The question is which of 16 crystals of space group P-3m1 has a minimum direct gap of 4.736 eV, within 0.100 eV. The minimum direct gap is calculated with GLLB-SC in GPAW, one candidate at a time. Before the calculations, the structures were relaxed with rev-vdW-DF2.

The candidates are listed below together with their known mean atomic masses.

| candidate | mean atomic mass (u) |
|---|---|
| Sc2GeSb2Se7 | 79.90 |
| GeBi4Te7 | 150.15 |
| Ge2Sb2S5 | 61.01 |
| Ge2As2Te5 | 103.68 |
| ZrPtS4 | 69.09 |
| AlBN2 | 16.45 |
| WMoTe4 | 131.70 |
| Sc2Ge2S5 | 43.94 |
| BSbN2 | 40.15 |
| Ge2Sb2Se5 | 87.07 |
| Si3H | 21.32 |
| CdH2O2 | 29.28 |
| Sc2Ge2Te5 | 97.02 |
| MoTeSe | 100.84 |
| Sc2Ge2Se5 | 70.00 |
| GeBi2Sb2Se7 | 107.24 |

Among crystals of space group P-3m1, a higher mean atomic mass has in earlier results mostly gone with a smaller minimum direct gap, which served as a guide in choosing the next candidate.

Starting with Sc2Ge2Se5, the calculation gives a minimum direct gap of 1.316 eV.

Too low a value calls for a lower mean atomic mass, so AlBN2, with 16.45 u, follows and gives 4.694 eV.

This crystal is therefore the one that was sought, and the search ended there.